**A crystal with a target Debye temperature among crystals that contain scandium**

I wanted to find, among 11 crystals that contain scandium, one with a Debye temperature of 601.7 K give or take 10.0 K. Each candidate was calculated in turn with CHGNet 0.3.0 in the chgnet package.

I collected the mean nearest-neighbour distance of the candidates from earlier calculations in this table:

```json
[
  {"candidate": "ScFe3O6 (R3)", "mean nearest-neighbour distance (Å)": 2.005},
  {"candidate": "ScFe2BiO6 (R3)", "mean nearest-neighbour distance (Å)": 2.048},
  {"candidate": "LaScFeBiO6 (R3)", "mean nearest-neighbour distance (Å)": 2.111},
  {"candidate": "LaScAlBiO6 (R3)", "mean nearest-neighbour distance (Å)": 2.044},
  {"candidate": "ScAl2 (cubic Laves)", "mean nearest-neighbour distance (Å)": 2.832},
  {"candidate": "ScNiSb (half-Heusler)", "mean nearest-neighbour distance (Å)": 2.654},
  {"candidate": "Sc2FeRuO6 (R3)", "mean nearest-neighbour distance (Å)": 2.043},
  {"candidate": "ScP (rock salt)", "mean nearest-neighbour distance (Å)": 2.668},
  {"candidate": "Sc2AlN3 (Immm)", "mean nearest-neighbour distance (Å)": 2.132},
  {"candidate": "Sc2TiBiO6 (R3)", "mean nearest-neighbour distance (Å)": 2.074},
  {"candidate": "Sc2Si2O7 (C2/m)", "mean nearest-neighbour distance (Å)": 1.723}
]
```

Among crystals that contain scandium, a larger mean nearest-neighbour distance has mostly gone with a lower Debye temperature in earlier results. I relied on that when picking candidates.

The first candidate is LaScAlBiO6, and its Debye temperature comes out as 412.3 K. To bring the value up, Sc2Si2O7 is chosen for its smaller mean nearest-neighbour distance (1.723 Å). Result: 598.8 K. This is the one, and the search ends here.